A search of crystals of space group P2_1/m by volume per atom

There are 9 crystals of space group P2_1/m to choose from. The target is a volume per atom of 16.04 Å³, with a tolerance of 0.20 Å³. The candidates are calculated one after another with PBEsol in VASP. The table below shows the known mean atomic mass of each candidate.

```
candidate,mean atomic mass (u)
TiPt,121
SiGeSn2,85
NbW,138
ZrTiSi2,49
InAg2Sn,112
RbY2AgF8,44
MnCoB2,34
GeSnO2,56
ZrTaSi2,82
```

Earlier results for crystals of space group P2_1/m show a trend. Those with a higher mean atomic mass mostly have a larger volume per atom. We use this to guide the choice.

The first candidate is GeSnO2. Its volume per atom comes out as 15.63 Å³. The last result is below the target. So I looked for a higher mean atomic mass. ZrTaSi2 has a mean atomic mass of 82 u and gives 16.06 Å³. The result lies within the tolerance. This crystal is the answer, found after two runs.